# Finding a suitable density among crystals with the cubic Laves structure

The aim is to find, among 11 crystals with the cubic Laves structure, a crystal with a density of 3.0 g/cm³, allowing 0.4 g/cm³. Calculations with SevenNet-0 in SevenNet are done for one candidate after another. Each candidate's mean atomic mass, known beforehand, appears in the table below.

```
candidate	mean atomic mass (u)
LaPt2	176.36
EuAl2	68.64
HfV2	93.46
MgZn2	51.69
TiCo2	55.24
ScAl2	32.97
SrAl2	47.19
ZrCo2	69.70
HfCo2	98.79
SrPt2	159.26
GdMg2	68.62
```

Within crystals with the cubic Laves structure, earlier results link a higher mean atomic mass to a higher density in most cases, which offers a guide for the search.

The first candidate is MgZn2, and its density comes out as 5.1 g/cm³.

Being above the target, this result leads us to ScAl2, which has a lower mean atomic mass of 32.97 u. The calculation returns 3.0 g/cm³.

Since this result falls within the tolerance, this is the crystal that was sought, found after two runs.